Here we search for the biaxial strain in the (100) plane that gives MgZnO2 (Pmma) a static permittivity of 14.02, within 0.60, using PBE+D3(BJ) in VASP. Keep in mind that runs can be done at -2, -1, 0, +1 and +2 % and nowhere in between.

The first run, at -2 %, gives 22.67. The first result, taken at an end of the range, was too high. That leaves settings on one side only, so we go on with 0 %, which yields 11.78. Since the target falls between the runs at -2 % and 0 %, the next run is at -1 %, in between: 14.42. That is close enough to the target of 14.02, and we are done after three runs. For exactly 14.02, interpolation between the runs gives about -0.85 %.